### Selection of a crystal from crystals of space group Pmm2 by its longitudinal speed of sound

Target: a longitudinal speed of sound of 2.44 km/s, within 0.10 km/s. Candidates: 14 crystals of space group Pmm2. Each is calculated in turn with SevenNet-l3i5 in SevenNet 0.13.0. The following table gives the mean nearest-neighbour distance of the candidates. These values come from earlier calculations.

| candidate | mean nearest-neighbour distance (Å) |
|---|---|
| CdAg2Pb | 2.996 |
| Al2In2Sb3As | 2.667 |
| BaSrZrTiO6 | 2.127 |
| Al4SbAsP2 | 2.451 |
| CuIrW2 | 2.730 |
| Ga4SbAsP2 | 2.446 |
| SrZr2PbO6 | 2.170 |
| Sr2ZrHfO6 | 2.191 |
| KLaHf2O6 | 2.187 |
| In4SbAsP2 | 2.650 |
| MnCoPd3Pt3 | 2.739 |
| NiRu11 | 2.643 |
| MnCoNi6 | 2.464 |
| In6Sb3AsP2 | 2.698 |

For crystals of space group Pmm2, earlier results link the mean nearest-neighbour distance to the longitudinal speed of sound. A larger mean nearest-neighbour distance mostly means a lower longitudinal speed of sound. Candidates are chosen accordingly. Run 1: In6Sb3AsP2. Result: 3.65 km/s. The last result is too high. A crystal with a larger mean nearest-neighbour distance is next. This is CdAg2Pb, with a mean nearest-neighbour distance of 2.996 Å. It gives 2.46 km/s. This is the crystal looked for. The search concludes.